## Screening crystals that contain gallium for a target minimum direct gap

PBEsol calculations in VASP 6.6.1, one candidate at a time, are used to find which of 12 crystals that contain gallium reaches a minimum direct gap of 2.275 eV within 0.080 eV.

From earlier calculations, the candidates have the following volumes per atom:

```
candidate	volume per atom (Å³)
Ga8SbAs6P (Pmm2)	23.01
Al2GaInN4 (P4/mmm)	9.86
Sc2GaInO6 (P-3m1)	12.18
GaIn3Cu4O8 (P-3m1)	13.00
GaN (P4_2/mnm)	11.89
Sc2Ga2InN5 (R-3m)	10.75
Y3GaN4 (Cmmm)	13.32
GaCdSbS4 (I-4)	24.53
GaN (rock salt)	9.41
Al3GaSb2As2 (Amm2)	25.90
GaInO3 (R32)	11.21
AlGa4In2As7 (Imm2)	24.24
```

For crystals that contain gallium, earlier results link a larger volume per atom mostly to a smaller minimum direct gap. This guides the selection.

We start with GaInO3, whose minimum direct gap comes out as 1.777 eV.

Since the value lies below the target, we turn to GaN (rock salt), whose volume per atom is smaller at 9.41 Å³. It gives 2.789 eV.

From a straight line through the last two points, the target lies at a volume per atom near 10.32 Å³. We calculate Sc2Ga2InN5 (10.75 Å³) and obtain 2.151 eV.

A linear estimate places the target near a volume per atom of 10.49 Å³. The closest remaining candidate, Al2GaInN4 at 9.86 Å³, yields 2.285 eV.

With this result, the crystal matching 2.275 eV is found.